Step by step: setting the Fermi velocity of Ti2ZnSn (Pmmm) with the pressure

For Ti2ZnSn (Pmmm), we want to find the pressure at which the Fermi velocity comes to 3.319 ×10⁵ m/s, within 0.005 ×10⁵ m/s. We answer this with calculations using PBEsol in GPAW. It helps to know from the start that runs are possible only at 0, 1.5, 3, 4.5 and 6 GPa and at no setting in between.

We begin at 0 GPa. This first run gives 3.228 ×10⁵ m/s. A value that is too low at an extreme setting narrows the search a good deal: only the settings on one side are left. Following this, we move on to 3 GPa. The calculation gives 3.283 ×10⁵ m/s. A linear estimate from the last two runs puts the target at about 5.0 GPa. The nearest setting we can use is 4.5 GPa, which gives 3.308 ×10⁵ m/s. We are closer now, though not yet there. Continuing the same way to 6 GPa gives 3.332 ×10⁵ m/s. The search stops here with no match. A straight line between the results for 4.5 GPa and 6 GPa reaches 3.319 ×10⁵ m/s at about 5.2 GPa, but those two neighbouring settings are the nearest we can use, and neither result is within the tolerance. The closer one is 4.5 GPa, at 3.308 ×10⁵ m/s.